Problem: at which pressure does the density of SiGe7 (Cm) reach 5.034 g/cm³, to within 0.010 g/cm³? This is answered by calculations with r2SCAN in VASP. The available settings are 0, 1, 2 and 4 GPa. Runs cannot be performed anywhere else.

At 0 GPa the result is 4.969 g/cm³. So far the result is too low, and pressure raises the density. This points to 2 GPa, where we obtain 5.096 g/cm³. A linear estimate from the last two runs puts the target near 1.0 GPa. We take the closest setting, 1 GPa, and obtain 5.034 g/cm³. That lies within the tolerance, and the search is complete after three runs.